The question here is at which share of As replaced by P the effective electron mass of Al3Ga2InAs6 (Cm) reaches 0.196 mₑ, within 0.007 mₑ. We answer it with PBEsol calculations in VASP. Calculations are possible at 16.7, 66.7, 83.3 and 100 %, and at no other settings.

Our first setting is 100 %, which gives 0.248 mₑ. With the first run at the end of the range already too high, every remaining candidate lies on one side. The workflow picks 83.3 % and obtains 0.220 mₑ. From the last two runs, a linear estimate lands at about 69 %. The closest setting we have is 66.7 %. There the value is 0.192 mₑ. The result falls within the tolerance, which completes the search.